The strain along [0001] under uniaxial stress at which the minimum direct gap of AlGaIn2O6 (P-6m2) reaches 2.05 eV, within 0.01 eV, is sought here by calculations with PBEsol in VASP 6.6.1. The settings considered here are restricted to 0, +0.75, +1.5 and +2.25 %.

The search is begun at 0 %, where 2.11 eV is found. The first calculation used the setting at one end of the range and gave a value above the target. The search was accordingly restricted to the remaining side, where +0.75 % yielded 2.08 eV. A linear estimate from the last two runs places the target near +1.50 %. The closest setting available is +1.5 %, and it yields 2.05 eV. The target is thus reached within the tolerance, and the search was completed after three runs.